Selecting one of the crystals that contain caesium by its effective hole mass

The search looks among 13 crystals that contain caesium for one with an effective hole mass of 0.439 mₑ, within 0.070 mₑ. Each candidate is calculated in turn with PBEsol in GPAW. The band gap of every candidate is known from earlier calculations. It is listed in the following table.

```
candidate       structure  band gap (eV)
CsIO3                 R3m            2.4
CsTlGe2Cl6         P4/mmm            0.5
CsGeI2Br             Pmm2            0.5
Cs3Sb               Fm-3m            0.9
Cs2SnPbBr3Cl3        Pmmm            0.8
Cs2Pb2Br3Cl3         P4mm            1.8
Cs2HgTeS           Pmc2_1            1.7
Cs5RbI6             P-3m1            3.9
CsKH2F4              I422            6.5
Cs4NaLiGa2Cl12        R3m            3.2
Cs2SiP2              Ibam            1.2
Cs2HgSnTe4          I-42m            0.6
Cs2Tl2Br3Cl3         Fmm2            0.4
```

Earlier results for crystals that contain caesium suggest a rule. A larger band gap mostly comes with a larger effective hole mass. Candidates were chosen with this in mind.

The first calculation, for CsGeI2Br, gives 0.069 mₑ.

The result is too low. The next crystal, Cs2SiP2, has a larger band gap of 1.2 eV. It yields 0.706 mₑ.

From the last two results, a linear estimate gives a band gap of about 0.9 eV. The next candidate is Cs3Sb, with 0.9 eV. It gives 0.652 mₑ.

The result is above the target. So the next candidate has a smaller band gap: Cs2HgSnTe4, at 0.6 eV. It gives 0.476 mₑ.

The crystal meets the condition. The search took four runs.